**Finding the thickness of a film with (0001) faces that gives InMo3Te3 (P6_3/m) a chosen mean nearest-neighbour distance**

This section searches for the thickness of a film with (0001) faces that gives InMo3Te3 (P6_3/m) a mean nearest-neighbour distance of 2.7672 Å, within 0.0030 Å, using PET-OMAD-S in UPET 0.3.1. Runs are limited to 4.6, 6.8, 9.1 and 11.4 Å, and no other setting can be chosen.

A first run at 11.4 Å yields 2.7837 Å. With the first result too high and the first setting already at the edge of the range, there is only one direction left to search. Running 6.8 Å next gives 2.7578 Å. The target lies between the results at 6.8 Å and 11.4 Å, so the next run is at 9.1 Å, between the two. It gives 2.7689 Å. With that, the target is reached within the tolerance and the workflow stops.